Finding a target band gap among films that contain oxygen

Among 12 films that contain oxygen, I looked for one with a band gap of 3.67 eV to within 0.20 eV, running r2SCAN in VASP on one candidate after the other.

The mean nearest-neighbour distance of each candidate is already known from earlier calculations:

\begin{tabular}{lrrr}
\hline
candidate & crystal structure & film & mean nearest-neighbour distance (Å) \\
\hline
Li2SiO3(110) & Cmc2\_1 & 4.7 Å & 1.68 \\
SiO2(0001) & P3\_221 & 12.7 Å & 1.59 \\
VO2(001) & P4\_2/mnm & 5.6 Å & 1.78 \\
ZrTiO4(100) & Pmma & 3.9 Å & 1.90 \\
ScOF(010) & P2\_1/c & 10.2 Å & 2.03 \\
IrRuO4(100) & P-42\_1m & 6.7 Å & 1.93 \\
SiGeO4(001) & P2/c & 7.0 Å & 1.70 \\
CoPtO2(11-20) & R-3m & 8.4 Å & 1.91 \\
Sc2TaNbO8(001) & Immm & 3.4 Å & 2.01 \\
Mg2Ge3O8(100) & C2/m & 9.7 Å & 1.88 \\
Zn2AgBO4(100) & I-42m & 4.7 Å & 1.71 \\
LuInO3(10-11) & R-3 & 9.2 Å & 2.10 \\
\hline
\end{tabular}

Earlier results for films that contain oxygen show that those with a larger mean nearest-neighbour distance mostly have a smaller band gap. That guides the choice of the next candidate.

The search begins with VO2(001), which gives 0.00 eV. The result is below the target, so I moved to a crystal with a smaller mean nearest-neighbour distance, namely SiO2(0001) at 1.59 Å. It gives 4.48 eV. The straight line through the two most recent results crosses the target at a mean nearest-neighbour distance of about 1.62 Å. Li2SiO3(110), at 1.68 Å, is the closest candidate left and gives 4.51 eV. Against the rule of thumb, Li2SiO3(110) took the value further from the target. Clearly the mean nearest-neighbour distance does not decide everything, and the search continues. To bring the value down, the next candidate has a larger mean nearest-neighbour distance: Zn2AgBO4(100) (1.71 Å). The result is 1.49 eV. Since the value falls short, a candidate with a smaller mean nearest-neighbour distance comes next. That is SiGeO4(001) (1.70 Å), which gives 3.56 eV. This is close enough to 3.67 eV, and the search ends here after five runs.